Which of 11 crystals that contain zinc has an elastic constant C44 of 30.9 GPa, within 3.0 GPa? To find out, we calculate the elastic constant C44 with r2SCAN in the unnamed code for one candidate after another. We already have the volume per atom of every candidate from earlier calculations. These values are:

| candidate | structure | volume per atom (Å³) |
|---|---|---|
| ZnAu | CsCl type | 15.6 |
| HfZn2SiO6 | R3 | 10.0 |
| NbZn2 | cubic Laves | 14.7 |
| TiZnNi2 | Heusler | 12.3 |
| HfZn2 | cubic Laves | 16.1 |
| Zn3Mo | Cu3Au type | 14.0 |
| ZnAlInSe4 | I-4 | 25.7 |
| ZnGa2O4 | spinel | 10.3 |
| Zn2SiSnP4 | I-4 | 20.7 |
| TiZn2 | cubic Laves | 14.8 |
| Y3ZnTlP4 | P-43m | 30.2 |

Earlier results for crystals that contain zinc show that those with a larger volume per atom mostly have a lower elastic constant C44. This guides the choice of the next candidate.

First we calculate TiZnNi2, which gives 104.5 GPa. Since the result exceeds the target, the next choice is Zn2SiSnP4, whose volume per atom of 20.7 Å³ is larger. It yields 65.2 GPa. A straight line through the two latest results meets the target at a volume per atom of about 28.0 Å³, so the next candidate is Y3ZnTlP4, at 30.2 Å³. It yields 6.0 GPa. From a linear estimate based on the last two results, the target should lie at a volume per atom of roughly 26.2 Å³. We take ZnAlInSe4, whose volume per atom of 25.7 Å³ is nearest, and get 29.0 GPa. This crystal meets the target of 30.9 GPa, and the search stops after four runs.